Our aim is to tune the pressure until the density of MoSeO2 (P4/mmm) equals 4.864 g/cm³ within 0.020 g/cm³, with every step computed using PBE in VASP 6.6.1. A run is possible at each of 0, 5, 10 and 15 GPa, and these are the only settings we can use.

A first calculation at 10 GPa returns 5.013 g/cm³. The result up to this point is too high. It is known that pressure raises the density, so the setting has to be shifted accordingly, and with 0 GPa the calculation gives 4.695 g/cm³. A straight line through the last two runs reaches the target at about 5.3 GPa. The nearest available setting is 5 GPa, and there the result is 4.864 g/cm³. Since this is within the tolerance, no further runs are needed, and the search ends after three runs.